**Search among crystals of space group P-4m2 that contain nitrogen for a crystal with a set longitudinal speed of sound**

The question addressed is which of 11 crystals of space group P-4m2 that contain nitrogen has a longitudinal speed of sound of 5.85 km/s, within 0.10 km/s. The longitudinal speed of sound is calculated one candidate at a time with MACE-MPA-0 in MACE.

For all candidates, the mean atomic mass is known in advance. The values are given in the following table.

| candidate | mean atomic mass (u) |
|---|---|
| Cr3Fe3Ni2N2 | 46.9 |
| Al2PN | 24.7 |
| InAlN2 | 42.5 |
| Al3BP2N2 | 22.7 |
| Sc2AlInN4 | 36.0 |
| ScInN2 | 46.9 |
| In2PN | 68.7 |
| VAlN2 | 26.5 |
| Ga3BP2N2 | 38.7 |
| Ga2PN | 46.1 |
| Mn2NCl | 39.8 |

Earlier results for crystals of space group P-4m2 that contain nitrogen show that those with a higher mean atomic mass mostly have a lower longitudinal speed of sound. This trend is used to guide the choice of candidates.

A first calculation was made for VAlN2, giving 7.27 km/s. The last result lies above the target, which points to a crystal with a higher mean atomic mass. Ga3BP2N2, at 38.7 u, produces 5.90 km/s. This is the crystal that was looked for, and no further candidates are examined. In total, two runs were required.